This memo tracks a search on W2Mo2Te5Se3 (P3m1). The biaxial strain in the (0001) plane is varied until the band gap is 0.347 eV within 0.010 eV. All runs use LDA in GPAW. The input structures had already been relaxed using rev-vdW-DF2. Results can be obtained only for -1.6, -0.8, 0 and +0.8 %.

The first run is at -1.6 %. It gives 0.438 eV.

Too high on the first run, which used an end setting. The remaining settings all lie on one side. Next: -0.8 %. Result: 0.349 eV.

The result is close enough to 0.347 eV. The search ends here, after two runs.